# Pressure needed for a chosen band gap in KI (rock salt)

This search finds the pressure for which the band gap of KI (rock salt) equals 4.10 eV within 0.03 eV. Calculations: LDA (VWN), FLEUR. Before the calculations, the structures were relaxed with PBEsol. The available settings are 0, 1, 2, 3 and 4 GPa. No other settings can be run.

Starting at 0 GPa yields 3.66 eV. The first run used an end setting and gave a value that was too low. Only settings on one side remain. The next is 2 GPa, which gives 3.97 eV. A straight line through the last two runs reaches the target near 2.8 GPa. The closest available setting is 3 GPa, which gives 4.09 eV. This is within the tolerance, so the search ends.